Search among 14 crystals that contain tellurium for a minimum direct gap of 2.0 eV, tolerance 0.1 eV. Method: PBE in SIESTA, one candidate per run. The table lists the formation energy for each candidate, from earlier calculations.

\begin{tabular}{lrr}
\hline
candidate & structure & formation energy (eV/atom) \\
\hline
Mg3Te2Se & P6\_3mc & -0.99 \\
Mg3CdHg2Te6 & Pm & -0.57 \\
Mg2Hg3Te4Se & Imm2 & -0.51 \\
Sn2Pb2Te2SeS & Pm & -0.45 \\
ZnPbTeSe & P3m1 & -0.35 \\
Ag6TeSI2 & C2 & -0.13 \\
Mg3Te2Se & P-6m2 & -0.90 \\
Pb3TeSeS & Cm & -0.53 \\
Mg3TeSeS & Imm2 & -1.17 \\
Ga4Te3S & Cmmm & -0.31 \\
Mg3Zn2CdTe6 & Pm & -0.60 \\
MgZn5Hg2Te8 & P3m1 & -0.38 \\
Cd4HgTe5 & Imm2 & -0.36 \\
LiInTe2 & I4/mcm & -0.51 \\
\hline
\end{tabular}

Earlier results for crystals that contain tellurium show that a higher formation energy mostly goes with a smaller minimum direct gap. This guides the choice.

We start with LiInTe2. Result: 0.5 eV. The result is below target. We move to a lower formation energy and pick Mg3TeSeS (-1.17 eV/atom). Result: 2.1 eV. The target was 2.0 eV. This crystal meets it, so the search stops.